Target: an effective hole mass of 0.63 mₑ, within 0.02 mₑ, among 14 crystals that contain gallium. Each candidate is calculated in turn with LDA in GPAW 26.7.0.

The minimum direct gap of each candidate is known from earlier calculations:

| candidate | minimum direct gap (eV) |
|---|---|
| AlGa4As5 (Cm) | 0.744 |
| AlGaAg2Te4 (I-4) | 0.661 |
| Al2GaInS6 (R3) | 1.830 |
| Al3GaP4 (P-43m) | 1.478 |
| ZnGa2Te4 (I-4) | 1.117 |
| GaP (R-3m) | 1.108 |
| Sc5GaN6 (P-6m2) | 1.495 |
| Al3GaB2N6 (P3m1) | 3.640 |
| Ga2CdS4 (spinel) | 1.657 |
| GaInS2 (R3m) | 0.895 |
| Al3GaSb4 (P-43m) | 0.696 |
| GaTlF4 (I-4m2) | 4.089 |
| Al2GaAs3 (I-4m2) | 1.254 |
| Al2GaAs2P (Imm2) | 1.618 |

Earlier results for crystals that contain gallium show that those with a larger minimum direct gap mostly have a larger effective hole mass, which guides the choice. The effective hole mass of GaTlF4, the first candidate, comes out as 1.03 mₑ. The value is above the target. A candidate with a smaller minimum direct gap, Al2GaInS6 at 1.830 eV, gives 0.62 mₑ. The result is within tolerance, and the search ends with this crystal after two runs.